### Strain normal to the plane of PbTiO3 (I4/m) tuned by biaxial strain in the (001) plane

Task: find the biaxial strain in the (001) plane at which the strain normal to the plane of PbTiO3 (I4/m) reached -0.9 %, within 0.2 %. Calculations were run with PBE in VASP. Only the settings -3, -1.5, +1.5 and +3 % were available for runs.

First run at -1.5 %: 0.8 %.

The value so far was too high. Since a crystal that is stretched in a plane usually gets thinner across it, the next run used +1.5 %, on the side this pointed to, and gave -0.8 %. The search ended here, since the result was inside the tolerance. Total: two runs.